Finding the strain along [0001] under uniaxial stress at which BaSi2 (CdI2 type) reaches a target mean nearest-neighbour distance

Using the unnamed code at the HSE06 level, I search for the strain along [0001] under uniaxial stress that brings the mean nearest-neighbour distance of BaSi2 (CdI2 type) to 2.721 Å, with a tolerance of 0.001 Å. For this question I was limited to -2.4, -1.2, 0, +1.2 and +2.4 %.

The initial run at 0 % gives a value of 2.730 Å. At this point my result was too high. It is known that stretching a crystal usually moves its atoms apart, so the next setting I chose was -1.2 %, and it yielded 2.725 Å. The last two runs, joined by a straight line, put the target at roughly -2.2 %. At -2.4 %, the nearest available setting, I find 2.721 Å. This is close enough to 2.721 Å to meet the tolerance, and I stopped there.